For CuAuSn2 (P-3m1), we vary the biaxial strain in the (10-10) plane until the density matches 9.7 g/cm³ within 0.1 g/cm³. All runs use PET-MAD-S 1.6 in UPET 0.3.1. The available settings are limited to -1.5, 0, +1.5 and +3 %.

The search begins at 0 %, which gives 10.0 g/cm³. So far the result is too high. From physics, stretching a crystal usually lowers its density. This points to +1.5 %, and the run gives 9.9 g/cm³. We extend the step to +3 %, since the last change is in the right direction but insufficient. The result is 9.7 g/cm³. This satisfies the tolerance, and the search concludes.